### Uniaxial stress of Ti3NbCo8 (P-4m2) as a function of strain along [110] under uniaxial stress

This entry determines the strain along [110] under uniaxial stress at which Ti3NbCo8 (P-4m2) attains a uniaxial stress of 5.4 GPa, within a tolerance of 0.5 GPa. The calculations use PBEsol and were run in VASP. Calculations can be performed only at the following settings: -2, -1, +1 and +2 %.

The initial run is made at +1 %. It gives 2.6 GPa. The value obtained so far is too low. Since more stretching needs more tensile stress, the next run is made at +2 %, which gives 5.1 GPa. It agrees with the target of 5.4 GPa within the tolerance, which concludes the search.